The aim is to find, among 10 crystals that contain titanium, one with a density of states near the Fermi level of 0.473 states/eV per atom, within 0.030 states/eV per atom. We calculate the density of states near the Fermi level for one candidate at a time with optB86b-vdW in VASP 6.6.1. All geometries were relaxed with PBEsol first, and the values here were calculated on those.

The table below gives the known mean atomic mass of each candidate.

| candidate | structure | mean atomic mass (u) |
|---|---|---|
| ZrTiNbN3 | P3m1 | 45.7 |
| Ti2CoCu | P4/mmm | 54.6 |
| TiInRu2 | P4/mmm | 91.2 |
| TiSi2 | P6_222 | 34.7 |
| TiCu | Pmma | 55.7 |
| TiSiGe | Fdd2 | 49.5 |
| ZrHfTi2Si4 | Pmmm | 59.7 |
| Ti2VCN2 | Imm2 | 31.1 |
| TiAlRu2 | P4/mmm | 69.2 |
| Ti2CuAuSi4 | P-4m2 | 58.6 |

The choice is guided by earlier results for crystals that contain titanium, where the density of states near the Fermi level is mostly higher when the mean atomic mass is higher. A first calculation for TiCu gives a density of states near the Fermi level of 1.063 states/eV per atom. The result is above the target, so the next candidate should have a lower mean atomic mass. Ti2VCN2, with 31.1 u, comes out at 0.461 states/eV per atom. This is the crystal the search was after, found after two runs.